Search over strain along [001] under uniaxial stress for a target band gap of AlGa3SbAs3 (Cm)

To find the strain along [001] under uniaxial stress giving AlGa3SbAs3 (Cm) a band gap of 0.399 eV (tolerance 0.006 eV), a series of PBEsol calculations was run in VASP 6.6.1. Permitted settings for the runs: -1.6, -0.8, 0, +0.8 and +1.6 %.

The first run, at 0 %, gives 0.343 eV.

The result falls short of the target. A second run at +1.6 %, needed to establish the direction, yields 0.230 eV.

A straight line through the last two runs reaches the target at about −0.79 %. The nearest available setting is −0.8 %, which gives 0.396 eV.

This meets the target of 0.399 eV within the tolerance, and the search stops here.